This search finds the pressure that gives ReMoP2Cl2 (P-6m2) a change in volume per atom of -2.62 %, within 0.20 %. Each run is an LDA calculation in SIESTA 5.4.2. The accessible settings are limited to 1, 2, 3 and 4 GPa.

Run one, at 1 GPa: -1.33 %. An extreme setting was tried first and returned a value above the target. The search continues on the one side left, with 3 GPa, which gives -3.54 %. A straight line through the last two runs reaches the target at about 2.2 GPa. The nearest available setting, 2 GPa, gives -2.50 %. This matches the target within the tolerance. The search ends here, after three runs.